# Identifying a crystal among crystals of two elements with a required maximum zone-centre phonon frequency without LO shift

The aim is to find, among 14 crystals of two elements, a crystal whose maximum zone-centre phonon frequency without LO shift is 289.7 cm⁻¹ to within 10.0 cm⁻¹. Candidates are calculated one after another using r2SCAN+D3(BJ) in VASP 6.6.1. For each candidate, the mean nearest-neighbour distance has already been calculated. These values are as follows.

```
candidate             mean nearest-neighbour distance (Å)
Mg3P2 (P-3m1)                                       2.563
BiSb7 (R3m)                                         2.926
WS2 (P6_3/mmc)                                      2.405
Ba2Si (antifluorite)                                3.456
NbSe2 (R3m)                                         2.596
SnS2 (CdI2 type)                                    2.566
TaS2 (R3m)                                          2.466
NiSe2 (CdI2 type)                                   2.381
As2Se3 (C2/m)                                       2.483
HfSe2 (CdI2 type)                                   2.662
BeTe (R-3m)                                         2.450
CuS2 (R-3m)                                         2.324
InSe (C2/m)                                         2.678
As2Te3 (C2/m)                                       2.706
```

Among crystals of two elements, a larger mean nearest-neighbour distance has in earlier results mostly gone together with a lower maximum zone-centre phonon frequency without LO shift. The search makes use of this tendency.

The search starts with HfSe2, and the result is 223.0 cm⁻¹. The value lies below the target. Moving to a smaller mean nearest-neighbour distance, the next choice is TaS2 (mean nearest-neighbour distance: 2.466 Å), with the result 407.1 cm⁻¹. On a linear estimate from the last two results, a mean nearest-neighbour distance of roughly 2.591 Å is required. The nearest remaining candidate is NbSe2, at 2.596 Å, which yields 284.8 cm⁻¹. This is the crystal that was sought, and the search ends here.